Among 10 crystals of three elements, one with a mean nearest-neighbour distance of 1.957 Å within 0.030 Å is searched for. Each candidate is calculated in turn with rev-vdW-DF2 using CP2K.

Known values of the mean atomic mass for all candidates are as follows.

| candidate | structure | mean atomic mass (u) |
|---|---|---|
| NbMoTe4 | Cm | 116.54 |
| SrTiO3 | I4/mcm | 36.70 |
| TiNbMo2 | Imm2 | 83.17 |
| Li2NiO2 | Immm | 20.91 |
| SrZrO3 | Pnma | 45.37 |
| Ge2TeSe | Pmc2_1 | 87.96 |
| CdZnS2 | P-4m2 | 60.48 |
| HfTiGe2 | Amm2 | 92.90 |
| ZrTi3O8 | P-4m2 | 30.23 |
| Pt4Te3Se5 | P3m1 | 129.83 |

The choice is guided by a trend seen in earlier results for crystals of three elements: the mean atomic mass and the mean nearest-neighbour distance mostly rise together.

Li2NiO2 is calculated first, giving 1.915 Å. Since the value is too low, ZrTi3O8 is calculated next for its higher mean atomic mass of 30.23 u. The result is 1.974 Å. The crystal sought is thus identified after two runs.